Selecting a candidate by Young's modulus from crystals of space group I4/mmm that contain oxygen

Question: which of 8 crystals of space group I4/mmm that contain oxygen has a Young's modulus of 27.0 GPa, within 2.0 GPa? The Young's modulus is calculated for one candidate at a time with MACE-MPA-0 in MACE 0.3.16.

The table below lists the mean nearest-neighbour distance of each candidate, taken from earlier calculations.

```
candidate     mean nearest-neighbour distance (Å)
Y2AgO4                                     2.1931
Li2Ta2PbO7                                 2.0627
Sr5Se4O                                    2.8810
Ca2ZnCl2O2                                 2.3495
Ba2Hf2S5O                                  2.5442
Ba4ZnCu2HgO8                               2.1376
Mg3Pb2As2O2                                2.4924
Cs5RbBr2O2                                 3.1145
```

As earlier results for crystals of space group I4/mmm that contain oxygen show, a larger mean nearest-neighbour distance usually means a lower Young's modulus. Candidates are chosen with this in mind. The first candidate is Ba2Hf2S5O, and its Young's modulus comes out as 104.8 GPa. With the result too high, the search moves to Cs5RbBr2O2, whose mean nearest-neighbour distance is 3.1145 Å, a larger value. It yields 25.8 GPa. This is the crystal the search was looking for, so it ends here.